The maximum zone-centre phonon frequency without LO shift of TiSiC2 (P3m1) is to be brought to 845 cm⁻¹, within 1 cm⁻¹, by choosing the biaxial strain in the (0001) plane. The calculations use the unnamed code with LDA. Calculations can be done at -1, 0, +1 and +2 % and at no other setting.

The first run, at 0 %, gives 837 cm⁻¹. With the value too low and the direction unknown after one run, the next run is at +1 %. It yields 828 cm⁻¹. A straight line through the two latest results crosses the target near −0.9 %. The closest available setting is −1 %, and it yields 845 cm⁻¹. This is within the tolerance, and the search ends.